We want the biaxial strain in the (001) plane at which AlGa4InSb6 (Cm) has an in-plane stress of -2.48 GPa, with a tolerance of 0.20 GPa. Each run is a PET-OMat-S calculation in UPET. The available settings are -3, -1.5, +1.5 and +3 %. Values between them cannot be run.

Starting at -1.5 %, the calculation gives -1.25 GPa. At this point the result is too high. It is known that more stretching needs more tensile stress. Applying this, the next setting is -3 %, and the run gives -2.56 GPa. This lies within the tolerance around the target, and the search is complete after two runs. Interpolated between the runs, the setting that gives exactly -2.48 GPa is about -2.91 %.